# Progress on adjusting pressure to bring the minimum direct gap of SnO2 (rutile) to a target value

At which pressure does SnO2 (rutile) reach a minimum direct gap of 3.91 eV, within 0.03 eV? We settle this with PBE0@PBE calculations done in GPAW. The crystal structures were relaxed beforehand with PBEsol, a different method from the one used for these values. The setup allows runs at 0, 4, 8 and 12 GPa only, and nothing in between.

The first run, at 4 GPa, gives 3.67 eV. The value is below the target. With only one point we cannot yet see the direction, so the next run was at 8 GPa, giving 3.89 eV. This result is inside the tolerance, so the search is complete.